The question was what biaxial strain in the (100) plane brings the mean nearest-neighbour distance of CaMgF4 (P4/mmm) to 2.2480 Å, give or take 0.0010 Å. I searched for the answer with PBE in VASP 6.6.1. Runs are possible only at -2, -1, 0, +1 and +2 %.

Starting at 0 %, I got a value of 2.2451 Å. The value so far was too low. Since stretching a crystal usually moves its atoms apart, I knew which side to go to, and the next run at +1 % gave 2.2479 Å. Close enough to the target, so I stopped here.